The question was at which biaxial strain in the (001) plane the volume per atom of Ti2C (Fd-3m) would reach 13.03 Å³, within 0.02 Å³. Calculations with PBE in Quantum ESPRESSO were used to answer it. Only the settings -3, -2, -1 and 0 % were open to calculation.

The value obtained in the first run, at 0 %, was 13.42 Å³. The value obtained so far was too high. Since stretching a crystal usually gives it more volume, the next run used -2 %, which gave 13.17 Å³. A straight line through the last two runs reached the target at about -3.1 %. The nearest available setting was -3 %, which gave 13.03 Å³. This result met the target of 13.03 Å³ within the tolerance, which ended the search after three runs.